**Finding a given longitudinal speed of sound among crystals of space group Pm**

Candidates: 15 crystals of space group Pm. Target longitudinal speed of sound 5.84 km/s ± 0.20 km/s. One calculation per candidate, PBEsol, the unnamed code.

Known mean atomic mass for all candidates:

| candidate | mean atomic mass (u) |
|---|---|
| Mg2ZnCdTe4 | 92.1 |
| In2AsP | 83.9 |
| BiSbAs2O8 | 50.7 |
| Si7PbC8 | 31.2 |
| Ga4SeS3 | 56.8 |
| YAl2GaN4 | 33.6 |
| LaBr2Cl | 83.5 |
| ScBr2Cl | 60.1 |
| Ga6Sb2AsP3 | 69.1 |
| In4Se3S | 91.0 |
| Mg3CdTe4 | 87.0 |
| Si2SnN4 | 33.0 |
| TaNbMo2As8 | 88.8 |
| Zr2TiNiSi4 | 50.2 |
| Ga7BP8 | 46.7 |

Previous results for crystals of space group Pm: higher mean atomic mass, mostly lower longitudinal speed of sound. Used to order the candidates.

1. Began with YAl2GaN4, which gives 7.44 km/s.
2. Above target. The next candidate, BiSbAs2O8, has a higher mean atomic mass of 50.7 u and returns 3.64 km/s.
3. A line through the last two points gives mean atomic mass near 40.8 u. Ga7BP8, at 46.7 u, is nearest. Result 6.41 km/s.
4. Linear estimate puts the mean atomic mass at about 47.5 u, so Zr2TiNiSi4 (50.2 u) is next. It gives 5.93 km/s.

That meets the target of 5.84 km/s, so this crystal is the one looked for. Stopped after four runs.